Runs with PBE in VASP are used to find the share of Cr replaced by Al at which ZnCr2S4 (spinel) reaches a net spin moment per atom of 0.66 μB. A deviation of up to 0.03 μB is accepted. The settings available for runs are 0, 25, 50 and 75 %, and no others.

A run at 50 % comes first. It gives 0.43 μB. Too low so far. To find the direction, we try 75 %. The result is 0.21 μB. A linear estimate from the last two runs points to about 24 %. We run at 25 %, the closest setting available. The result is 0.64 μB. This is within the tolerance of the target, 0.66 μB. The search ends here, after three runs.